The task is to identify which of 13 crystals that contain fluorine reaches a band gap of 4.9 eV within 0.2 eV. Calculations with PBE in PySCF treat one candidate at a time. Structural relaxation preceded these calculations and was performed with PBEsol.

The candidates and their known mean atomic mass are listed in the table below.

```
candidate         mean atomic mass (u)
RbKCrF6 (F-43m)                  32.28
CsRbTiF6 (P3m1)                  42.25
Rb2MnF6 (Fm-3m)                  37.76
Na2MnF6 (Fm-3m)                  23.88
K2CrF6 (Fm-3m)                   27.13
K2NiF6 (Fm-3m)                   27.88
CsRbHfF6 (P3m1)                  56.76
RbBr2F (P4/mmm)                  66.07
Ca3PF3 (Pm-3m)                   29.74
CaCdF4 (Cmmm)                    38.08
Rb2CrF6 (Fm-3m)                  37.44
CoF3 (ReO3 type)                 28.98
CsRbSnF6 (P3m1)                  50.12
```

Within crystals that contain fluorine, earlier results link a higher mean atomic mass to a larger band gap in most cases. The candidates are chosen accordingly.

For K2CrF6, the first candidate, the calculation gives 0.0 eV. Too low a value calls for a higher mean atomic mass, so CsRbSnF6 (50.12 u) follows. It gives 5.5 eV. To bring the value down, the next candidate is CsRbTiF6, with a lower mean atomic mass of 42.25 u. Its result is 5.0 eV. The crystal therefore meets the requirement, and no further candidate is examined.